Here, 13 crystals of space group P3 are candidates for a density of 9.776 g/cm³, with a tolerance of 0.300 g/cm³. Their densities are calculated singly with PBE, run in Quantum ESPRESSO, until one fits.

As a guide, the following table gives the mean atomic mass of each crystal, already known.

| candidate | mean atomic mass (u) |
|---|---|
| TiSi3O8 | 22 |
| LiMoP2O8 | 24 |
| Si3GeO8 | 24 |
| Pd6SiGe2 | 90 |
| Si9SnC2 | 33 |
| Si9Sn2C | 42 |
| Si3CO8 | 19 |
| Ta3NbV2N6 | 68 |
| ZrTiSi2O8 | 27 |
| Si3Sn | 51 |
| TiWCN | 64 |
| Si3C | 24 |
| Si3SnO8 | 28 |

In crystals of space group P3, as earlier calculations show, a higher mean atomic mass mostly coincides with a higher density. The search takes this tendency as its guide.

For Si3GeO8, the first crystal examined, the result is 2.374 g/cm³.

Too low, then. Moving to a higher mean atomic mass leads to Ta3NbV2N6 (68 u), for which the calculation returns 10.433 g/cm³.

Linear estimation gives a mean atomic mass of about 64 u for the target. Among the candidates left, TiWCN lies nearest at 64 u, and its result is 9.800 g/cm³.

This crystal is therefore the one sought, and the search ends here.